The question is at which strain along [100] under uniaxial stress the transverse strain of Sc2AlIn3N6 (Pm) reaches -0.27 %, within 0.05 %. Calculations with r2SCAN in VASP 6.6.1 are used to answer it. No settings other than -2, -1, +1 and +2 % can be run.

The initial run is made at -1 % and gives 0.25 %.
Because a crystal that is stretched in one direction usually shrinks across it, the search can respond to a value that is too high in a definite way. It continues with +1 %. That run gives -0.24 %.
With this value the target is reached within the tolerance. The search is complete.